# Finding a crystal with a set density among crystals of space group Cmcm

Using LDA in VASP, I calculate the density of one candidate at a time, looking among 12 crystals of space group Cmcm for a value of 8.1 g/cm³ within 0.5 g/cm³. The table shows the mean atomic mass, which is known for all candidates.

| candidate | mean atomic mass (u) |
|---|---|
| Ge | 72.6 |
| SrSi | 57.9 |
| AgCl | 71.7 |
| WB | 97.3 |
| YAlSi | 48.0 |
| Si | 28.1 |
| Rb | 85.5 |
| BaSi | 82.7 |
| PbS | 119.6 |
| ScSi | 36.5 |
| Ga | 69.7 |
| Au | 197.0 |

Among crystals of space group Cmcm, a higher mean atomic mass has mostly gone with a higher density in earlier results. This guides which candidate I try next.

1. I start with Ga, which gives 6.7 g/cm³.
2. The result is below the target. Next is BaSi, whose mean atomic mass is higher at 82.7 u. It gives 4.7 g/cm³.
3. For BaSi, the value went the wrong way, which shows that the mean atomic mass is only part of the picture. Since the value falls short, I move to a higher mean atomic mass and choose PbS (119.6 u). The result is 8.2 g/cm³.

The result is close enough to 8.1 g/cm³. I take this crystal as the answer.